Target: Young's modulus of 222.8 GPa, within 6.0 GPa, among 10 crystals of space group Cmcm. Method PET-OMat-S, program UPET, one candidate per run.

The table below lists the volume per atom for each candidate, as obtained in earlier calculations.

```
candidate  volume per atom (Å³)
Pt3SiGe                   15.93
Al2Ru                     14.02
CoHS2                     14.01
NaMgVO4                   12.44
K4Bi3                     44.18
ScZnCu                    16.39
ThIr                      23.74
CrHSe2                    18.96
Hf3CN2                    11.96
MgCdCuO3                  12.66
```

Previous results show that, for crystals of space group Cmcm, the volumes per atom and Young's moduli mostly move in opposite directions: a larger volume per atom goes with a lower Young's modulus. The choice was made accordingly.

1. For K4Bi3, taken first, the Young's modulus is found to be 18.6 GPa.
2. Too low. Next is CrHSe2, whose volume per atom is smaller (18.96 Å³). Result: 56.9 GPa.
3. The value falls short of the target. A smaller volume per atom is chosen, that of Hf3CN2 (11.96 Å³), giving 399.3 GPa.
4. A straight line through the last two results puts the target at a volume per atom of about 15.57 Å³. Of those left, Pt3SiGe comes nearest (15.93 Å³) and gives 145.8 GPa.
5. Linear estimate: volume per atom about 14.72 Å³. The closest remaining candidate is Al2Ru, at 14.02 Å³. Result: 219.2 GPa.

The crystal sought is therefore this one. No further candidates were examined.